A target maximum zone-centre phonon frequency without LO shift among crystals that contain selenium

Which of 13 crystals that contain selenium has a maximum zone-centre phonon frequency without LO shift of 238.31 cm⁻¹, within 5.00 cm⁻¹? We compute the maximum zone-centre phonon frequency without LO shift one candidate at a time with SevenNet-0+D3(BJ) in SevenNet 0.13.0. Candidates and their mean atomic mass, known beforehand:

| candidate | structure | mean atomic mass (u) |
|---|---|---|
| Sn3Se4S2 | P-1 | 81.8 |
| Mg2Zn3Cd2Se7 | R3m | 73.0 |
| In2Sb2Te3Se3 | Cm | 109.3 |
| ZrHfTi2Se8 | Cmm2 | 83.1 |
| Mg4TeSeS2 | P3m1 | 46.0 |
| BiSbTe2Se | R3m | 133.0 |
| In2SeS | P-6m2 | 85.2 |
| In4TeSeS2 | R3m | 91.2 |
| Sn3Se2S4 | C2/m | 71.4 |
| Ga2TeSe | R3m | 86.5 |
| GaIn3Se4 | Pm | 91.3 |
| BiSbTeSe2 | C2/m | 123.3 |
| GaIn3TeSe3 | Cm | 97.3 |

Among crystals that contain selenium, a higher mean atomic mass has mostly gone with a lower maximum zone-centre phonon frequency without LO shift in earlier results. The choice follows this.

Starting with GaIn3Se4, the maximum zone-centre phonon frequency without LO shift comes out as 250.76 cm⁻¹.

Too high. Next is GaIn3TeSe3, with the higher mean atomic mass of 97.3 u, giving 239.87 cm⁻¹.

After two runs, GaIn3TeSe3 gives 239.87 cm⁻¹ and meets the target of 238.31 cm⁻¹.